Question: at which strain along [110] under uniaxial stress does the transverse strain of LaAlO3 (cubic perovskite) reach -0.28 %, within 0.06 %? Calculations with PBE in VASP 6.6.1 answer it. The set of possible settings is fixed. It consists of -3, -1.5, +1.5 and +3 %.

The first run is at +3 %. It gives -0.60 %. Because a crystal that is stretched in one direction usually shrinks across it and the current value is too low, the next setting to try is -1.5 %. This yields 0.34 %. By a linear estimate the target lies near +1.5 %. The nearest setting available is +1.5 %. Result: -0.31 %. That meets the tolerance, and the search stops after three runs.